## Finding a target density among crystals of three elements

The task: find, among 12 crystals of three elements, a crystal whose density equals 2.4 g/cm³ to within 0.1 g/cm³. PBE calculations in VASP handle one candidate at a time.

For each candidate, the mean atomic mass is already known:

\begin{tabular}{lrr}
\hline
candidate & structure & mean atomic mass (u) \\
\hline
SrVO3 & P4/mmm & 37.31 \\
NaPS & P4\_2/mmc & 28.67 \\
PrYSe3 & R-3c & 93.35 \\
RbRuB2 & P4/mmm & 52.04 \\
CaPtSe2 & P6\_3mc & 98.28 \\
GeSnSe3 & cubic perovskite & 85.65 \\
Y2MgC2 & P-3m1 & 45.23 \\
V3MoS8 & R-3m & 42.10 \\
ZnGe2N & Pmmm & 56.16 \\
TbOsB & P4/mmm & 119.99 \\
PrRh3H & R-3m & 90.13 \\
Mg6TiW & Amm2 & 47.19 \\
\hline
\end{tabular}

Earlier results on crystals of three elements guide the search. In that group, crystals whose mean atomic mass is higher mostly have a higher density. A first calculation for TbOsB yields 12.5 g/cm³. That is too high, so we take a crystal with a lower mean atomic mass: NaPS, with 28.67 u. It gives 2.4 g/cm³. That matches the target 2.4 g/cm³ within the tolerance, and the search stops at this crystal after two runs.